At which pressure does the lattice parameter c of Ag2AuBi2 (Cmce) reach 5.0196 Å? We allow a tolerance of 0.0007 Å and find the answer with PBEsol calculations in VASP. Before we look for an answer, keep in mind that calculations can only be run at a fixed set of settings, namely 0, 0.5, 1 and 2 GPa.

Our first calculation is at 0 GPa, and the result is 5.0218 Å.

Let us use what we know from physics. The current value is too high, and pressure usually shortens the lattice parameters. That points us toward 0.5 GPa, and the calculation gives 5.0191 Å.

This is within the tolerance, so we stop. In total the search needed two runs.